Which of 10 crystals that contain phosphorus has a Young's modulus of 93.46 GPa, to within 2.00 GPa? To answer this, the Young's modulus is calculated for one candidate at a time, with PET-OMat-S in UPET 0.3.1. The table below lists the volume per atom of each candidate, taken from earlier calculations.

<table>
<tr><th>candidate</th><th>structure</th><th>volume per atom (Å³)</th></tr>
<tr><td>Al5As2P3</td><td>R3m</td><td>21.898</td></tr>
<tr><td>Ga2In5As3P4</td><td>R3m</td><td>26.202</td></tr>
<tr><td>Si3P4</td><td>P6_3</td><td>21.672</td></tr>
<tr><td>GaIn2Sb2P</td><td>Imm2</td><td>30.659</td></tr>
<tr><td>In4SbAsP2</td><td>R3m</td><td>29.629</td></tr>
<tr><td>Al6Sb3As2P</td><td>Pmm2</td><td>26.161</td></tr>
<tr><td>BaMnBiP</td><td>I4/mmm</td><td>27.525</td></tr>
<tr><td>Y4PN3</td><td>Pm-3m</td><td>16.976</td></tr>
<tr><td>Zr4Sb5P3</td><td>Pm</td><td>22.000</td></tr>
<tr><td>In6PN5</td><td>P3m1</td><td>17.550</td></tr>
</table>

Among crystals that contain phosphorus, a larger volume per atom has mostly gone together with a lower Young's modulus in earlier results, and this is used to choose among the candidates.

We start with Al5As2P3. Its Young's modulus is 109.33 GPa. Since the value exceeds the target, the next candidate should have a larger volume per atom. This is Al6Sb3As2P, at 26.161 Å³, which yields 83.54 GPa. Since the value falls short of the target, the next candidate should have a smaller volume per atom. This is Zr4Sb5P3, at 22.000 Å³, which yields 92.81 GPa. The result fits the target, so this is the crystal in question. In all, three runs were made.